The question is which of 11 crystals that contain hafnium has a mean nearest-neighbour distance within 0.0200 Å of 2.2267 Å. PET-OMAD-S calculations in UPET 0.3.1 are done for one candidate at a time. The table lists the mean atomic mass of the candidates, which is already available.

| candidate | structure | mean atomic mass (u) |
|---|---|---|
| Hf3Si2 | P6_3/mmc | 118.33 |
| LaHfPt2 | Amm2 | 176.89 |
| Zr2HfTa3N6 | P-62m | 82.32 |
| Hf5Pt3Si8 | Pm | 106.40 |
| ZrHfTiN3 | P-6m2 | 59.93 |
| HfNbWC3 | P3m1 | 81.88 |
| Hf4C3N | Pm-3m | 95.50 |
| Hf3Ti2N5 | C2/m | 70.12 |
| MgHf2CdO6 | R3 | 58.97 |
| Hf3Nb2N5 | R-3m | 79.13 |
| ZrHfTiRuN4 | P2/m | 59.33 |

Among crystals that contain hafnium, a higher mean atomic mass has mostly gone together with a larger mean nearest-neighbour distance in earlier results, and the choice was made accordingly.

For the first candidate, ZrHfTiN3, the result is 2.1958 Å.

Too low a value calls for a higher mean atomic mass. The next candidate, Hf3Ti2N5 with 70.12 u, gives 2.1641 Å.

For Hf3Ti2N5, the result moved away from the target despite the rule of thumb. This indicates that mean atomic mass alone is not decisive. Because the result is too low, Hf3Nb2N5 is calculated next, as its mean atomic mass of 79.13 u is higher. It gives 2.2166 Å.

With this result the search is complete: this crystal is the one required.